Among 9 crystals of space group P-3m1, one with a basal-plane phonon-limited resistivity at 300 K of 45 μΩ cm (tolerance 1 μΩ cm) is sought. Each candidate is calculated in turn with r2SCAN in the unnamed code.

The table lists the Drude plasma energy of every candidate, as known from earlier calculations.

```
candidate  Drude plasma energy (eV)
TiNb2C3                       6.179
Ti3C2                         3.155
Y3Sb2S                        3.357
WMo2                          7.896
PdPtTe4                       4.395
Y3Mg2In                       2.796
TiAl                          4.524
Zr2HfN3                       8.238
Zr3C2N                        5.173
```

The choice is guided by earlier results for crystals of space group P-3m1: a higher Drude plasma energy mostly means a lower basal-plane phonon-limited resistivity at 300 K.

First: PdPtTe4, giving 27 μΩ cm.

The result is too low. Y3Mg2In, with the lower Drude plasma energy of 2.796 eV, follows and gives 45 μΩ cm.

This crystal is therefore the answer, found after two runs.